Finding the biaxial strain in the (111) plane at which CsRbPtI6 (F-43m) has the desired minimum direct gap

At what biaxial strain in the (111) plane does the minimum direct gap of CsRbPtI6 (F-43m) reach 0.34 eV, within 0.01 eV? This is determined by calculations with AM05 in SIESTA 5.4.2. Structural relaxation had been carried out earlier with r2SCAN, not with the method of these calculations. Calculations are possible at -2.4, -1.6, -0.8 and 0 % and at no other settings.

The first run, at 0 %, gives 0.40 eV.
Since the first run was made at an extreme setting and returned a value that was too high, the search can continue in one direction only. The next run used -1.6 % and gave 0.33 eV.
This is within the tolerance, and the search ends here.